# Worked exercise: finding the share of Zr replaced by Ti that gives Zr2N2O (I4/mmm) a chosen mean nearest-neighbour distance

We want the share of Zr replaced by Ti at which Zr2N2O (I4/mmm) has a mean nearest-neighbour distance of 2.036 Å. A deviation of up to 0.008 Å is acceptable. The calculations use r2SCAN+D3(BJ)-ATM in the unnamed plane-wave code. Runs are possible only at the settings 0, 25, 50, 75 and 100 %.

At 25 %, the calculation gives 1.963 Å. We are below the target. To find the direction, we make a second run at 75 %. It yields 1.896 Å. That step was in the wrong direction. We turn around and run at 0 %. It yields 2.039 Å. This lies within the tolerance, so we are done. A finer estimate by interpolation puts exactly 2.036 Å at about 1.0 %.